At what share of Si replaced by Ge does Si2Sn (C2/m) arrive at a density of 4.41 g/cm³, give or take 0.08 g/cm³? The search below answers this with PET-OMAD-S calculations in UPET. Runs are available at 0, 25, 50, 75 and 100 % and at no other settings.

Starting at 0 %, the calculation returns 4.00 g/cm³.

Since the opening run was already at an extreme setting and fell short, the search could only move in one direction from there. It turned next to 25 %, which yields 4.42 g/cm³. With that, the target of 4.41 g/cm³ is met within the tolerance, and two runs turned out to be enough.